This search asks which biaxial strain in the (001) plane gives WO3 (ReO3 type) a volume per atom of 13.462 Å³, within 0.030 Å³. The calculations are done with PBEsol in GPAW. Runs can be done at -1, -0.5, 0, +0.5 and +1 %, but not at any setting in between or beyond.

At 0 %, the first result is 13.731 Å³.
So far the value is too high. Since stretching a crystal usually gives it more volume, the next setting to try is -1 %, which gives 13.477 Å³.
This result is close enough, so no further runs are needed.